Among 15 crystals that contain molybdenum, the aim is to find a crystal with a maximum zone-centre phonon frequency without LO shift of 651.0 cm⁻¹, within 20.0 cm⁻¹. Each candidate is calculated in turn, using PBE in VASP 6.6.1.

As a starting point, the workflow draws on earlier calculations of the mean nearest-neighbour distance, listed here for every candidate.

```json
[
  {"candidate": "TaMo", "structure": "CsCl type", "mean nearest-neighbour distance (Å)": 2.80},
  {"candidate": "HfMo2Si2", "structure": "I4/mmm", "mean nearest-neighbour distance (Å)": 2.51},
  {"candidate": "CaMoGeO6", "structure": "P312", "mean nearest-neighbour distance (Å)": 1.98},
  {"candidate": "TiAl2Mo", "structure": "P4/mmm", "mean nearest-neighbour distance (Å)": 2.76},
  {"candidate": "MoP", "structure": "WC type", "mean nearest-neighbour distance (Å)": 2.46},
  {"candidate": "MoC", "structure": "WC type", "mean nearest-neighbour distance (Å)": 2.20},
  {"candidate": "NbMo", "structure": "R-3m", "mean nearest-neighbour distance (Å)": 2.74},
  {"candidate": "TiNbMo2", "structure": "C2/m", "mean nearest-neighbour distance (Å)": 2.72},
  {"candidate": "NbMo", "structure": "Cmmm", "mean nearest-neighbour distance (Å)": 2.78},
  {"candidate": "TiMoC", "structure": "P3m1", "mean nearest-neighbour distance (Å)": 2.12},
  {"candidate": "TaW2Mo2", "structure": "I4/mmm", "mean nearest-neighbour distance (Å)": 2.75},
  {"candidate": "Nb2Mo3", "structure": "C2/m", "mean nearest-neighbour distance (Å)": 2.76},
  {"candidate": "NiMo", "structure": "CsCl type", "mean nearest-neighbour distance (Å)": 2.59},
  {"candidate": "WMoSi4", "structure": "P2_1/m", "mean nearest-neighbour distance (Å)": 2.61},
  {"candidate": "Al2NiMo", "structure": "Heusler", "mean nearest-neighbour distance (Å)": 2.61}
]
```

For crystals that contain molybdenum, a larger mean nearest-neighbour distance has mostly been found together with a lower maximum zone-centre phonon frequency without LO shift in earlier results. The search uses this to decide which candidate to calculate next.

1. The first candidate is TiNbMo2, whose maximum zone-centre phonon frequency without LO shift comes out as 253.1 cm⁻¹.
2. With the last result too low, TiMoC is chosen next for its smaller mean nearest-neighbour distance of 2.12 Å. Its calculation gives 647.2 cm⁻¹.

With this value the crystal meets the requirement, and no further candidates need to be calculated.